# Li5PS4Cl2 (Amm2): the strain along [010] under uniaxial stress required for a prescribed band gap

For Li5PS4Cl2 (Amm2), we searched for the strain along [010] under uniaxial stress yielding a band gap of 2.65 eV within 0.01 eV, with each run calculated at the PBE level in Quantum ESPRESSO 7.5. Runs can be carried out only at -1.5, -0.75, 0, +0.75 and +1.5 %, with no intermediate settings.

We began at 0 %, which yields 2.67 eV.

The result lies above the target. Because the direction of change is not yet known, a second run at -0.75 % was performed, which gives 2.65 eV.

With this result inside the tolerance, the search stops, having taken two runs in total.